Identifying a crystal with the required mean nearest-neighbour distance from among crystals of space group Pmmm

This memo sets out a search among 10 crystals of space group Pmmm for a mean nearest-neighbour distance of 2.5981 Å within 0.0300 Å, calculating one candidate at a time with PET-OMat-S in UPET.

The following table gives the known mean atomic mass for every candidate.

| candidate | mean atomic mass (u) |
|---|---|
| Cd2Hg2Te3Se | 136 |
| MnMoB4 | 32 |
| TiTaNb2O8 | 45 |
| HfTiO4 | 48 |
| Ti2SiGe | 49 |
| VCr3N4 | 33 |
| Cr3TlB4 | 50 |
| Be3BiN | 50 |
| HfNbSiGe | 93 |
| Fe3CoNi5Pt3 | 92 |

For crystals of space group Pmmm, previous results indicate that the mean nearest-neighbour distance is mostly larger where the mean atomic mass is higher. The choice of the next candidate follows this trend.

1. Starting with Cr3TlB4, the mean nearest-neighbour distance comes out at 2.0423 Å.
2. This is below the target, so a crystal with a higher mean atomic mass was chosen next: HfNbSiGe, whose mean atomic mass is 93 u. It gives 2.6574 Å.
3. The straight line through the two latest results meets the target at a mean atomic mass of about 89 u. Among the remaining crystals Fe3CoNi5Pt3, with 92 u, is closest, and its result is 2.5286 Å.

Outcome: no match found. The guiding rule, taken together with the results so far, places the mean atomic mass of the required crystal between 92 u and 93 u. No untried candidate lies in that interval. Closest result recorded: HfNbSiGe, with 2.6574 Å.